The task is to identify, among 10 crystals of three elements, a crystal whose density equals 14.0 g/cm³ within 0.2 g/cm³. Calculations are performed with r2SCAN+SOC in the unnamed code for one candidate at a time. For every candidate the mean atomic mass is known in advance, and it is given in the table below.

| candidate | structure | mean atomic mass (u) |
|---|---|---|
| InCuTe2 | R-3m | 108.39 |
| In2SbN | R3m | 91.35 |
| Ta3WSi2 | Fmm2 | 130.48 |
| ZrNbC2 | P-3m1 | 52.04 |
| VCu3O4 | I-42m | 38.20 |
| Nb3VN4 | Pmm2 | 48.21 |
| In3Ru2Pb | Pmmm | 125.63 |
| ZrHf3O8 | P-4m2 | 62.89 |
| TiV2Si6 | C222 | 35.36 |
| Zr4Si7Ge | Cm | 52.84 |

Earlier results for crystals of three elements show that those with a higher mean atomic mass mostly also have a higher density, and this guides the choice of the next candidate.

We begin with TiV2Si6, and the calculation gives 4.5 g/cm³. This is too low, so the next candidate should have a higher mean atomic mass. We choose Ta3WSi2, whose mean atomic mass is 130.48 u, and obtain 13.9 g/cm³. The crystal therefore matches the target within the tolerance and is the one the search was looking for.